# Finding a target minimum direct gap within crystals that contain germanium

We search 11 crystals that contain germanium for one with a minimum direct gap of 0.7 eV to within 0.1 eV. Candidates are calculated one after another using PBE in the unnamed plane-wave code.

Earlier calculations provide the mean nearest-neighbour distance for every candidate. These values are collected below.

```
candidate    structure  mean nearest-neighbour distance (Å)
Mg2ZnGeO4          R3m                                2.172
MgZn2Ge3O6        P3m1                                2.000
GeO2            C222_1                                1.755
SiGe                Cm                                2.406
Zr2GeO6             C2                                1.850
Cs2Ge2I3Cl3      P-4m2                                3.034
ZrGe3O8           Amm2                                1.876
Zn4SiGeO8          I-4                                1.792
ZrGeO4          I4_1/a                                1.855
GeSn3O8           C2/m                                1.989
Ge2SnTe3          C2/m                                3.026
```

Earlier results for crystals that contain germanium show a tendency for the minimum direct gap to be smaller when the mean nearest-neighbour distance is larger. This is used to guide the selection.

1. We start with Ge2SnTe3, which gives 0.3 eV.
2. This is too low, so a crystal with a smaller mean nearest-neighbour distance comes next: SiGe, whose mean nearest-neighbour distance is 2.406 Å. It gives 0.5 eV.
3. A straight line through the last two results puts the target at a mean nearest-neighbour distance of about 1.786 Å. Of the crystals left, Zn4SiGeO8 comes nearest, with 1.792 Å, and gives 2.3 eV.
4. The value exceeds the target, so we turn to a larger mean nearest-neighbour distance and calculate MgZn2Ge3O6 (2.000 Å), which yields 0.5 eV.
5. The last two results define a straight line that reaches the target at a mean nearest-neighbour distance of about 1.977 Å. The nearest candidate still available is GeSn3O8, with 1.989 Å, and its result is 0.7 eV.

This crystal matches the target of 0.7 eV within the tolerance and is the one that was looked for.